At what thickness of a film with (110) faces does the band gap of CdTe (zinc blende) reach 1.491 eV, within 0.040 eV? We answer this with PBE calculations in VASP 6.6.1. Relaxation of the structures had been done with PBEsol ahead of these runs. Calculations can only be run at the following settings: 4.6, 9.2, 13.8 and 18.4 Å.

At 4.6 Å the result is 2.002 eV. Starting from an extreme setting gave a value above the target. That leaves only the settings on one side, and 9.2 Å comes next, at 1.501 eV. That is within the tolerance of the target, so the search stops here.